# Searching crystals of space group I-4 for a given refractive index

The task is to find, among 10 crystals of space group I-4, one with a refractive index of 2.27 ± 0.03. The candidates are calculated one after another with PBEsol in VASP. Earlier calculations give the following values of band gap for the candidates.

| candidate | band gap (eV) |
|---|---|
| LuYV2O8 | 2.6 |
| BSbO4 | 2.6 |
| K2BaGeO4 | 2.8 |
| Mg2SiGeN4 | 3.4 |
| Na2CuPS4 | 2.1 |
| BAsO4 | 4.4 |
| Li2GaInTe4 | 1.6 |
| BPO4 | 7.3 |
| BaSrTiSnO6 | 3.0 |
| ZrHfTi2O8 | 3.2 |

For crystals of space group I-4, earlier results suggest that a larger band gap usually comes with a lower refractive index, so the choice follows that trend.

We start with BAsO4, which gives 1.76. The value is too low. Moving to a smaller band gap, we calculate Na2CuPS4, whose band gap is 2.1 eV, and obtain 2.38. This is too high, so a crystal with a larger band gap is taken next: LuYV2O8, with 2.6 eV. It gives 2.29. This matches the target of 2.27 within the tolerance. The crystal sought has been found.